# A search among crystals that contain mercury for a specified Young's modulus

Which of 11 crystals that contain mercury has a Young's modulus of 49.42 GPa, within 2.00 GPa? The Young's modulus is calculated for one candidate at a time with PET-OMAD-S in UPET.

Values of the mean nearest-neighbour distance, known from earlier calculations, are listed for all candidates below.

| candidate | structure | mean nearest-neighbour distance (Å) |
|---|---|---|
| CdHgW2O8 | P2 | 1.91 |
| Cd3HgTeSe3 | P3m1 | 2.66 |
| ZnBe2Cd4HgSe8 | Cm | 2.41 |
| Cd3Hg3Te2SeS3 | P31m | 2.59 |
| GaHgSe2 | R-3m | 2.71 |
| ZnHg3S4 | Cm | 2.43 |
| Hg5Se2S3 | I-4m2 | 2.58 |
| TlHg | CsCl type | 3.25 |
| ZnCd2HgSe2S2 | P3m1 | 2.48 |
| CdHg2S3 | I-4m2 | 2.53 |
| HgGeAsN | P3m1 | 2.10 |

Previous calculations on crystals that contain mercury show that a lower Young's modulus is mostly found together with a larger mean nearest-neighbour distance. The next candidate is chosen with this in mind. The first candidate is ZnBe2Cd4HgSe8, with a Young's modulus of 52.28 GPa. Being too high, the last result points to a larger mean nearest-neighbour distance. ZnCd2HgSe2S2, with 2.48 Å, is calculated next and gives 47.30 GPa. Since the value falls short of the target, the next candidate has a smaller mean nearest-neighbour distance. This is ZnHg3S4 (2.43 Å), which yields 48.43 GPa. With this result inside the tolerance, the crystal is identified and the search stops.